Goal: among 8 crystals of space group P4mm, one with a minimum direct gap of 1.7 eV, within 0.1 eV. The minimum direct gap is calculated per candidate with WC in Quantum ESPRESSO. Structure relaxation was done separately, with r2SCAN, before these runs.

Below, the candidates are listed with their known mean atomic mass.

```
candidate,mean atomic mass (u)
CaTiPb2O6,59.83
Y2ScInN4,49.20
ScGa2InN4,44.41
ZrSnPb2O6,72.03
ScAl2InN4,33.72
CaHfPb2O6,72.90
HfSnPb2O6,80.76
PbTiO3,60.61
```

Among crystals of space group P4mm, a higher mean atomic mass has mostly gone with a larger minimum direct gap in earlier results. The search uses this to choose candidates.

1. We start with HfSnPb2O6 and obtain a minimum direct gap of 2.5 eV.
2. The result exceeds the target. We pick a crystal with a lower mean atomic mass, PbTiO3 at 60.61 u, and obtain 2.6 eV.
3. The result for PbTiO3 moved away from the target, against the rule of thumb. The mean atomic mass is therefore not all that counts, and the search goes on. We need a lower value and therefore a lower mean atomic mass. The next candidate, Y2ScInN4 (49.20 u), yields 0.4 eV.
4. The last two results, joined by a straight line, point to a mean atomic mass near 55.94 u. Running CaTiPb2O6, whose mean atomic mass of 59.83 u is the nearest among those left, gives 1.7 eV.

The search ends with this crystal, which meets the target after four runs.